**Working out the biaxial strain in the (001) plane needed for a given mean nearest-neighbour distance in Li2CdSnS4 (Pmn2_1)**

We used the unnamed code with r2SCAN to work out which biaxial strain in the (001) plane gave Li2CdSnS4 (Pmn2_1) a mean nearest-neighbour distance of 2.4398 Å, allowing 0.0010 Å either way. Only the settings 0, +1.2, +2.4 and +3.6 % are admissible for the calculations.

The first run, at 0 %, gave 2.4236 Å. Since stretching a crystal usually moves its atoms apart, and our value was too low, we went to +2.4 % next. It came out at 2.4392 Å. This result was close enough to the target of 2.4398 Å, and the search ended after two runs.